For LaGaO3 (R-3c), which biaxial strain in the (0001) plane gives a strain normal to the plane of -0.5 %, within 0.1 %? Each run is a PBEsol calculation in VASP. The calculations can be done at -1.5, -0.75, +0.75 and +1.5 % and at no other setting.

Start at +1.5 %. Result: -1.0 %. Because a crystal that is stretched in a plane usually gets thinner across it and the current value is too low, the next setting to try is -0.75 %. This yields 0.5 %.

Draw a straight line through the last two results. It meets the target at roughly +0.75 %. Next run: +0.75 %, giving -0.5 %. This lies within the tolerance. The search ends.